Among 10 films that contain germanium we look for a crystal whose minimum direct gap is 1.2 eV to within 0.1 eV. Each candidate is calculated separately with PBEsol, using CP2K 2026.2. Earlier calculations have already determined the mean nearest-neighbour distance of each candidate. These values are listed here.

```
candidate	crystal structure	film	mean nearest-neighbour distance (Å)
GePbTe2(100)	–	12 Å, Pb at the surface	3.014
HfGeO4(100)	Cmmm	6.5 Å	1.891
Si2GeC(11-20)	R3m	3.4 Å	1.943
GeTe(11-20)	R3m	12.5 Å	2.832
Ge4SnTe2S3(11-20)	R3m	6.0 Å	2.516
CdGeAs2(110)	I-42d	8.4 Å	2.491
GeSnTeSe(11-20)	R3m	10.5 Å	2.709
ZrGeO4(001)	I4_1/a	7.9 Å	1.851
ZnGeN2(100)	Pna2_1	8.1 Å	1.851
GeSnN2(010)	Ima2	11.5 Å	1.954
```

For films that contain germanium, earlier results suggest that a larger mean nearest-neighbour distance usually comes with a smaller minimum direct gap, so the choice follows that trend.

The first candidate is CdGeAs2(110). Its minimum direct gap comes out as 0.8 eV. The value is too low. Moving to a smaller mean nearest-neighbour distance, we calculate GeSnN2(010), whose mean nearest-neighbour distance is 1.954 Å, and obtain 1.1 eV. This matches the target of 1.2 eV within the tolerance. The crystal sought has been found.